Finding the shear strain between [110] and [001] that gives CsPbBr3 (cubic perovskite) a chosen minimum direct gap

The aim here is to find the shear strain between [110] and [001] at which the minimum direct gap of CsPbBr3 (cubic perovskite) reaches 1.764 eV, to within 0.006 eV. This was done with calculations using PBE+D3 in CP2K 2026.2. The calculations were limited to the settings 0, +1.8, +3.6 and +5.4 %. Any answer therefore refers to one of these values rather than to a point in between.

The first run, at 0 %, gives 1.779 eV. The first run used the setting at one end of the available range, and the value it gave was too high. This meant that only the settings on one side of it were left to try, so the next run used +3.6 %, which gave 1.723 eV. A straight line through the last two runs reaches the target at about +1.0 %. The nearest available setting is +1.8 %, which gives 1.751 eV. None of the available settings met the tolerance. The target, 1.764 eV, lies between the results for 0 % and +1.8 %, two neighbouring settings, and +1.8 % comes closest with 1.751 eV. Drawing a straight line between the two results gives an estimate of about +1.0 % for the target.

The following table brings together all of the runs, listed in the order they were completed.

| strain (%) | minimum direct gap (eV) |
|---|---|
| 0 | 1.779 |
| 3.6 | 1.723 |
| 1.8 | 1.751 |